**The thickness of a film with (110) faces at which ScN (rock salt) reaches a given surface energy**

The question here is what thickness of a film with (110) faces brings the surface energy of ScN (rock salt) to 2.47 J/m², within 0.01 J/m². Runs with PBE in Quantum ESPRESSO 7.5 are used to find it. Within this data set, results can only be looked up at 6.4, 9.6, 12.8 and 16 Å.

At 12.8 Å, the first calculation gives 2.63 J/m².

The value is above the target, and a single run does not show the direction to take. A second run at 6.4 Å gives 2.47 J/m².

This meets the target of 2.47 J/m² within the tolerance. The search took two runs in total.